The question here is which of 10 crystals that contain tin has a transverse speed of sound of 2.074 km/s, within 0.070 km/s. The transverse speed of sound is calculated for one candidate at a time with SevenNet-l3i5 in SevenNet 0.13.0.

As a starting point, the workflow draws on earlier calculations of the mean nearest-neighbour distance, listed here for every candidate.

```
candidate              structure  mean nearest-neighbour distance (Å)
Ga2Pt3Sn2                     Cm                                 2.63
MgZnSn2O6                     R3                                 2.06
SnSiO4                      Cmmm                                 1.85
ZrSnO3                       R3m                                 2.10
RbSnF3          cubic perovskite                                 2.57
CoAg4PdSn2                    Pm                                 2.82
Cu6PdSn                   P4/mmm                                 2.64
Ge2SnO6                       C2                                 1.79
NaSnS2                      Imma                                 2.72
HfSi2Ge2Sn3O16                C2                                 1.80
```

The choice is guided by earlier results for crystals that contain tin, where the transverse speed of sound is mostly lower when the mean nearest-neighbour distance is larger.

Starting the search, CoAg4PdSn2 is calculated first and gives 1.393 km/s.

The result falls short of the target, so the search moves to RbSnF3, whose mean nearest-neighbour distance of 2.57 Å is smaller. It gives 2.034 km/s.

This crystal is therefore the one the search was looking for, and the search ends after two runs.